The share of Ge replaced by Hf required for a given volume per atom of SiGe2SnO8 (Imm2)

Calculations with PBEsol in VASP are used to find the share of Ge replaced by Hf at which the volume per atom of SiGe2SnO8 (Imm2) comes to 10.85 Å³, allowing a deviation of 0.07 Å³. Only the settings 0, 25, 50, 75 and 100 % are accessible to calculation.

A first calculation at 25 % yields 10.08 Å³. The result lies below the target. To establish which way to move, a second run is made at 75 %, yielding 10.81 Å³. The deviation from the target is within the tolerance, and the search ends here.